The question is which of 13 crystals that contain nitrogen reaches a Young's modulus of 118 GPa, within 10 GPa. Each candidate is calculated in turn, with PET-MAD-S 1.6+D3(BJ) in UPET 0.3.1. The formation energy of every candidate is known from earlier calculations:

```
candidate           formation energy (eV/atom)
AlGa3P2N2 (Cm)                         -0.5241
ZnGeN2 (R3m)                           -0.2317
GeSn2N4 (P2_1/m)                        0.0579
Sc2Al2InN5 (R-3m)                      -1.4674
Ga3In2N5 (I-4m2)                       -0.4480
CuC2N3 (Cmcm)                           0.2835
YAlN2 (P4/mmm)                         -1.3071
Si3GeSn2N8 (Pm)                        -0.5320
Sc5AlN6 (C2/m)                         -2.1387
YSc2InN4 (R-3m)                        -1.6448
Y4AlGa3N8 (Pm)                         -1.2136
Mg3ZnSi2Ge2N8 (P1)                     -1.0374
YSc3Al4N8 (R-3m)                       -1.7805
```

Among crystals that contain nitrogen, a higher formation energy mostly goes with a lower Young's modulus, according to earlier results. We use this to choose the next candidate.

Run 1 is for YSc3Al4N8. It gives 388 GPa. Too high. So the next candidate has a higher formation energy. This is ZnGeN2, at -0.2317 eV/atom. Result: 228 GPa. This is too high. The next choice is CuC2N3, whose formation energy is higher, at 0.2835 eV/atom. It gives 17 GPa. A straight line through the last two results puts the target at a formation energy of about 0.0369 eV/atom. Of the candidates left, GeSn2N4 comes nearest with 0.0579 eV/atom, and it gives 111 GPa. This is the crystal we were looking for. No further candidate is needed.